Search among crystals that contain magnesium for a target band gap

Which of 13 crystals that contain magnesium has a band gap of 2.82 eV, within 0.20 eV? To answer this, HSE06 calculations in VASP 6.6.1 were run for one candidate at a time. The calculations used structures relaxed beforehand with r2SCAN. The candidates and their known mean atomic masses are listed below.

```
candidate     structure  mean atomic mass (u)
Mg6SbAs3           R-3m                  49.2
Mg2AlAgTe4        I-42m                  86.7
Mg3CdSeS3          Amm2                  45.1
MgSiAs2            P3m1                  50.6
MgPbAs2            P3m1                  95.3
MgHg4Se5          I-4m2                 122.2
MgSnAs2            P3m1                  73.2
MgZn2S3             R3m                  41.9
Mg2SeS             Ima2                  39.9
Mg2Zn4Se3S3        P3m1                  53.6
ScAlMgO4            R3m                  22.9
Mg4Hg2Te4SeS         C2                  93.3
MgTe          rock salt                  76.0
```

For crystals that contain magnesium, earlier results indicated that the band gap was mostly smaller when the mean atomic mass was higher. Candidates were picked on that basis.

The first candidate was MgPbAs2, with a calculated band gap of 0.00 eV. Since the value fell short of the target, MgSiAs2 was chosen for its lower mean atomic mass of 50.6 u. Its result was 0.00 eV. Too low. A lower mean atomic mass was sought, and Mg2SeS, at 39.9 u, gave 3.79 eV. A straight line through the two latest results set the target near a mean atomic mass of 42.6 u, so MgZn2S3, at 41.9 u, was calculated next. It gave 3.61 eV. Above target, so the search moved to a higher mean atomic mass: Mg6SbAs3 (49.2 u) gave 0.41 eV. A straight line through the last two results put the target at a mean atomic mass of about 43.7 u. Of the remaining candidates, Mg3CdSeS3 came nearest (45.1 u) and gave 2.98 eV. With this result inside the tolerance, the crystal was identified and no further candidates were examined. The search used six runs.